At which thickness of a film with (111) faces does the mean nearest-neighbour distance of SrF2 (fluorite) equal 2.5116 Å, within 0.0008 Å? Calculations with PBE in Quantum ESPRESSO 7.5 settle it. The search is limited to 6.8, 10.1, 13.5 and 16.9 Å. Runs cannot be made at any other setting.

The first run is at 16.9 Å. It gives 2.5175 Å. Run one sat at the edge of the available settings. It came out too high. The remaining candidates all lie on one side. Next is 13.5 Å. Its value is 2.5137 Å. The last step closed part of the gap. Going further, to 10.1 Å, gives 2.5118 Å. The target is met. The search ends here, after three runs.